At what biaxial strain in the (001) plane does W2Mo2Te5S3 (Pm) reach a volume per atom of 21.7 Å³, within 0.1 Å³? I worked it out with rev-vdW-DF2 calculations in VASP 6.6.1. Runs are only possible at -3.6, -2.4, -1.2 and 0 %, so I'll stick to those.

My first run was at -3.6 %, which gives 21.3 Å³. The result so far is too low, and stretching a crystal usually gives it more volume. That points to -1.2 %, and the run there gave 22.1 Å³. A linear estimate from the last two runs gives roughly -2.4 %, so the next run was at -2.4 %, the closest I can do, with 21.7 Å³. That is within the tolerance, so I stopped there.